### Screening crystals that contain selenium for band gap

To find which of 11 crystals that contain selenium has a band gap of 2.166 eV within 0.060 eV, candidates are calculated singly with r2SCAN+D4 in VASP. Structures used here come from an earlier relaxation with r2SCAN.

Known values of the mean atomic mass for all candidates are given below.

```
candidate            mean atomic mass (u)
Zn5Te3Se2 (Cm)                      86.76
GaIn2Te2Se (Immm)                  105.59
Cd5Te3Se2 (Cm)                     110.28
Hg5Te3Se2 (Cm)                     154.37
Zn5Te2Se3 (Imm2)                    81.90
MgHg7Se2S6 (P3m1)                  111.17
AlAgSe2 (Amm2)                      73.20
Al2GaCd3As3Se3 (Cm)                 76.88
In5CuSe8 (F-43m)                    90.67
Zn2SeS (Cm)                         60.45
AlCdAsSe (R3m)                      73.32
```

Earlier data on crystals that contain selenium show that the band gap is mostly smaller where the mean atomic mass is higher. This holds for crystals that contain selenium and directs the search.

For AlAgSe2, the first candidate, the band gap comes out as 0.000 eV. With the value too low, the next candidate is Zn2SeS, with a lower mean atomic mass (60.45 u). It yields 2.172 eV. This is the crystal sought. The search took two runs.